### Biaxial strain in the (0001) plane and the mean nearest-neighbour distance of MoSeS (P6_3mc)

The task is to find the biaxial strain in the (0001) plane at which the mean nearest-neighbour distance of MoSeS (P6_3mc) reaches 2.4691 Å, within 0.0010 Å. rev-vdW-DF2 calculations in Quantum ESPRESSO 7.5 provide the answer. The available runs cover -1, 0, +1 and +2 % and no settings in between.

Starting at +1 %, the result is 2.4619 Å.

The current result is too low, and stretching a crystal usually moves its atoms apart. The search therefore tries +2 % next and obtains 2.4695 Å. That result meets the tolerance, and the search ends after two runs.